Using r2SCANh in VASP, the strain along [001] under uniaxial stress was adjusted from run to run to bring the band gap of GaAs (zinc blende) to 1.13 eV, within 0.02 eV. The calculations use structures previously relaxed with a different method, r2SCAN. The available settings are limited to 0, +1.5, +3 and +4.5 %.

Starting at 0 %, the value obtained is 1.45 eV. The first run used a setting at one end of the available range, and its value was too high. Only settings on one side therefore remain, and the next is +1.5 %, which gives 1.35 eV. On a straight-line estimate the target falls at about +4.8 %, so the next run is at the nearest setting, +4.5 %. It gives 1.13 eV. The value is accepted, being within the tolerance, and the search ends.